We search 12 crystals of space group P-3m1 that contain chlorine for one with a volume per atom of 15.404 Å³, within 0.600 Å³. Each candidate is calculated in turn with r2SCAN in VASP. The known mean atomic mass of each candidate is given in the following table.

| candidate | mean atomic mass (u) |
|---|---|
| KAgCl2 | 54.47 |
| Li6NCl3 | 16.20 |
| Cs3P2Cl9 | 55.69 |
| Rb2ZnPtCl6 | 64.41 |
| KTlCl2 | 78.59 |
| NaAgCl2 | 50.44 |
| Sc3C2Cl | 32.39 |
| CsAgCl2 | 77.92 |
| Rb2ZnNiCl6 | 50.77 |
| Rb2ZnCoCl6 | 50.79 |
| Rb2ZnCuCl6 | 51.26 |
| RbAgCl2 | 66.06 |

The choice is guided by a trend seen in earlier results for crystals of space group P-3m1 that contain chlorine: a higher mean atomic mass mostly means a larger volume per atom.

1. For RbAgCl2, the first candidate, the volume per atom is 27.382 Å³.
2. Since the value is too high, we move to Li6NCl3, which has a lower mean atomic mass (16.20 u). The result is 14.023 Å³.
3. That falls short. A crystal with a higher mean atomic mass is next, namely Sc3C2Cl at 32.39 u, giving 15.097 Å³.

This is the crystal we were after, which ends the search after three runs.